The question is which of 14 crystals of 5 elements has a maximum zone-centre phonon frequency without LO shift of 685.0 cm⁻¹, to within 20.0 cm⁻¹. We answer it with MACE-MPA-0 calculations in MACE 0.3.16, one candidate at a time. Earlier calculations report the mean nearest-neighbour distance of all candidates, and the table below summarises these values.

```
candidate      structure  mean nearest-neighbour distance (Å)
BaCaLuAsO6         F-43m                                2.096
LuNbSiGeO8         I-4m2                                1.776
KYTaAlO6            P4mm                                2.071
MgSc2Al2CdO8          Pm                                1.958
AlGaCu2Te2Se2         C2                                2.500
LiCdAgSiS4           I-4                                2.296
BaSrHfSnO6        P4/mmm                                2.238
LaYTaNbO8             P2                                2.006
NbAlSiGeO8         I-4m2                                1.750
HfTiSiGeO8         I-4m2                                1.757
Ba4HfNb2SnO12     P4/mmm                                2.259
Mn2Co4NiPdO8        C2/m                                1.943
NaLiTaNbO6            R3                                1.980
ZnGa2In2CdO8          Pm                                2.034
```

Among crystals of 5 elements, a larger mean nearest-neighbour distance mostly goes with a lower maximum zone-centre phonon frequency without LO shift in earlier results. We use this trend to choose the next candidate. Starting with NbAlSiGeO8, we find a maximum zone-centre phonon frequency without LO shift of 956.7 cm⁻¹. Since the result is too high, the next candidate has a larger mean nearest-neighbour distance. For KYTaAlO6 (2.071 Å), we obtain 779.0 cm⁻¹. A linear estimate from the last two points suggests a mean nearest-neighbour distance near 2.241 Å. The closest remaining candidate is BaSrHfSnO6, at 2.238 Å, giving 732.9 cm⁻¹. The straight line through the last two results meets the target at a mean nearest-neighbour distance of about 2.412 Å, so AlGaCu2Te2Se2, with 2.500 Å, comes next. It gives 299.2 cm⁻¹. The last two results place the target at a mean nearest-neighbour distance of about 2.267 Å on a straight line. Nearest among the remaining crystals is Ba4HfNb2SnO12 (2.259 Å), which gave 677.2 cm⁻¹. The result identifies this crystal as the one sought.